**GaAlAs2 (P-4m2): the share of As replaced by Sb for a given lattice parameter c**

The task is to find the share of As replaced by Sb at which GaAlAs2 (P-4m2) has a lattice parameter c of 6.08 Å, within 0.02 Å. The calculations use PBE in the unnamed code. Results can be obtained at 0, 25, 50, 75 and 100 % only.

The first run is at 25 % and gives 5.85 Å. This is below the target. To learn which way to go, a second run is made at 50 %. It gives 5.96 Å.

The linear estimate from the last two runs is about 77 %. The next run uses the nearest available setting, 75 %, and gives 6.09 Å. This meets the target of 6.08 Å. The search took three runs.